Target density of Na2GeO3 (Cmc2_1) and the corresponding pressure

Calculations with AM05 in VASP were used to find the pressure at which Na2GeO3 (Cmc2_1) attains a density of 3.509 g/cm³, within 0.070 g/cm³. The settings available for the runs are limited to 0, 5, 10, 15 and 20 GPa.

Initially, a value of 3.264 g/cm³ was obtained at 0 GPa.
Because pressure raises the density, a value that is too low indicates on which side the next setting should lie. Accordingly, 5 GPa was tried, with a result of 3.534 g/cm³.
As this falls within the tolerance, no further settings were examined.